## Finding a crystal with a target band gap among crystals that contain indium

Our target is a band gap of 2.92 eV, with a tolerance of 0.10 eV, somewhere among 11 crystals that contain indium. We calculate the candidates one by one with HSE03 in the unnamed plane-wave code. The geometries used here come from an earlier relaxation with r2SCAN. We already have the mean atomic mass for all candidates, as listed here.

```
candidate    structure  mean atomic mass (u)
LaLuIn2O6        I-42m                    64
In2PN              R3m                    69
LiInTe2           P3m1                    94
In2SbN             R3m                    91
BaIn2             Imma                   122
Zn3AlInO6          R3m                    39
AlGa2In3Sb6         Cm                   103
Zn3GaInO6          R3m                    43
Y3In2N5           Immm                    57
In2AsN             R3m                    80
Sc2AlInO6           R3                    33
```

To choose the next candidate, the workflow relies on earlier results for crystals that contain indium: in these, a higher mean atomic mass mostly comes with a smaller band gap. The first candidate is In2AsN, and its band gap comes out as 0.00 eV. That is too low, so the next candidate has a lower mean atomic mass: Sc2AlInO6, with 33 u. It gives 5.28 eV. From a straight line through the last two points, the target should lie near a mean atomic mass of 54 u. Among the remaining candidates, Y3In2N5 (57 u) is closest, and it yields 1.58 eV. Fitting a straight line to the last two results places the target at a mean atomic mass of about 48 u. Zn3GaInO6, at 43 u, is the closest of those left, and its result is 2.57 eV. The linear estimate from the last two results is a mean atomic mass of about 38 u. We take Zn3AlInO6, the nearest candidate left with 39 u, and obtain 2.87 eV. This is the crystal the search was looking for.